# Identifying, among crystals that contain fluorine, a crystal with a specified mean nearest-neighbour distance

Among 15 crystals that contain fluorine, a crystal is sought with a mean nearest-neighbour distance of 1.91 Å, within a tolerance of 0.03 Å. The mean nearest-neighbour distance of each candidate is calculated in turn with PBEsol, using VASP.

Known values of the mean atomic mass for all candidates are collected in the table below.

```json
[
  {"candidate": "HgHF", "structure": "P4/nmm", "mean atomic mass (u)": 73.53},
  {"candidate": "AgGeF6", "structure": "P-1", "mean atomic mass (u)": 36.81},
  {"candidate": "K2NaBiF6", "structure": "P4/mmm", "mean atomic mass (u)": 42.42},
  {"candidate": "LiGaPdF6", "structure": "P-31c", "mean atomic mass (u)": 33.01},
  {"candidate": "Rb3CoF6", "structure": "I4/mmm", "mean atomic mass (u)": 42.93},
  {"candidate": "BaAgF3", "structure": "cubic perovskite", "mean atomic mass (u)": 60.44},
  {"candidate": "Sr3CdF8", "structure": "C2/m", "mean atomic mass (u)": 43.94},
  {"candidate": "MgF2", "structure": "P6_222", "mean atomic mass (u)": 20.77},
  {"candidate": "SnF2", "structure": "fluorite", "mean atomic mass (u)": 52.24},
  {"candidate": "GaInF6", "structure": "R-3", "mean atomic mass (u)": 37.32},
  {"candidate": "Li2MnF6", "structure": "P-31m", "mean atomic mass (u)": 20.31},
  {"candidate": "InH2F", "structure": "P4/mmm", "mean atomic mass (u)": 33.96},
  {"candidate": "CaPbF4", "structure": "R-3m", "mean atomic mass (u)": 53.88},
  {"candidate": "CaAgTeF", "structure": "P4/nmm", "mean atomic mass (u)": 73.64},
  {"candidate": "LiBrF6", "structure": "R-3", "mean atomic mass (u)": 25.10}
]
```

Among crystals that contain fluorine, a higher mean atomic mass has in earlier results mostly gone together with a larger mean nearest-neighbour distance. The search draws on this tendency.

1. The first calculation, for Rb3CoF6, gives a mean nearest-neighbour distance of 2.15 Å.
2. Since the value exceeds the target, the next candidate should have a lower mean atomic mass. The choice falls on LiBrF6 (25.10 u), which gives 1.92 Å.

This crystal is therefore the one sought, and the search ends.